The question is which of 12 crystals that contain tin reaches a Young's modulus of 40.08 GPa, with a tolerance of 6.00 GPa. Candidates are calculated individually with PET-MAD-S 1.6 in UPET 0.3.1. Earlier calculations provide the mean nearest-neighbour distance of all candidates. They are collected in the table below.

```
candidate    structure  mean nearest-neighbour distance (Å)
GeSn2C          Pmn2_1                                2.304
Ge11Sn            P3m1                                2.481
RbSnAs          P6_3mc                                2.966
Ge2SnC3             Cm                                2.007
In5Ag4AuSn2         Cm                                2.905
La2In3Sn2Pb       Pmmm                                3.336
TaSnC2          P6_3mc                                2.100
CdSnN2             R3m                                2.083
Cd4GeSn3As8         C2                                2.576
CuAg2Sn           P3m1                                2.747
PtSnSe4           Imma                                2.558
ZnSnSbAs           P-4                                2.578
```

The candidates are crystals that contain tin. For such crystals that contain tin, earlier results link a larger mean nearest-neighbour distance with a lower Young's modulus in most cases. The choice relies on this link.

Starting with Ge11Sn, the result is 86.05 GPa.

Since the value is above the target, a crystal with a larger mean nearest-neighbour distance is chosen next. This is ZnSnSbAs (2.578 Å), which gives 70.62 GPa.

Joining the two most recent results by a straight line indicates a mean nearest-neighbour distance of about 2.770 Å. Among those left, CuAg2Sn (2.747 Å) lies nearest and gives 47.93 GPa.

On a linear estimate, the target corresponds to a mean nearest-neighbour distance of about 2.805 Å. Among the candidates not yet tried, In5Ag4AuSn2 is closest with 2.905 Å. Its result is 38.00 GPa.

The result matches the target of 40.08 GPa within the tolerance, so this crystal is the one sought.